The task is to find which of 14 films with (11-20) faces has an electron affinity of 4.264 eV, within 0.100 eV. Single-candidate runs with PBE0@PBE in GPAW 26.7.0 are used. All structures had been relaxed with PBE before these calculations.

The band gap of each candidate, known from earlier calculations, is listed below.

| candidate | crystal structure | film | band gap (eV) |
|---|---|---|---|
| GeTe(11-20) | R3m | 10.6 Å | 1.63 |
| Si3Ge(11-20) | P3m1 | 7.8 Å, H-capped | 2.97 |
| SiC(11-20) | wurtzite | 6.2 Å, H-capped | 5.11 |
| ZnSiN2(11-20) | R3m | 7.7 Å | 3.21 |
| GaAlP2(11-20) | P3m1 | 9.7 Å | 3.00 |
| Al2InSb3(11-20) | P3m1 | 4.5 Å | 2.58 |
| SiC3(11-20) | R3m | 5.7 Å | 1.91 |
| Ga3AlAs4(11-20) | P3m1 | 10.1 Å | 2.52 |
| Li2ZnCdP2(11-20) | R3m | 6.3 Å | 2.20 |
| MgSiN2(11-20) | P3m1 | 9.3 Å | 3.73 |
| AlGaB2N4(11-20) | P3m1 | 5.8 Å | 3.98 |
| CdZnS2(11-20) | R3m | 6.0 Å | 3.73 |
| Cs2O(11-20) | R-3m | 8.5 Å | 2.58 |
| GaP(11-20) | R-3m | 5.8 Å | 1.37 |

Earlier results for films with (11-20) faces show that those with a larger band gap mostly have a smaller electron affinity. This guides the choice of candidates. The search begins with CdZnS2(11-20), for which the calculated electron affinity is 3.356 eV. The result is too low. Si3Ge(11-20), with a smaller band gap of 2.97 eV, follows and gives 2.572 eV. The result for Si3Ge(11-20) moved away from the target, against the rule of thumb. The band gap is therefore not all that counts. The search continues. Since the result falls short of the target, the search turns to GeTe(11-20), whose band gap is smaller, at 1.63 eV. Its result is 3.818 eV. This is too low, so a crystal with a smaller band gap is next: GaP(11-20), with a band gap of 1.37 eV. It gives 4.312 eV. This meets the target within the tolerance, and the search among the crystals ends here.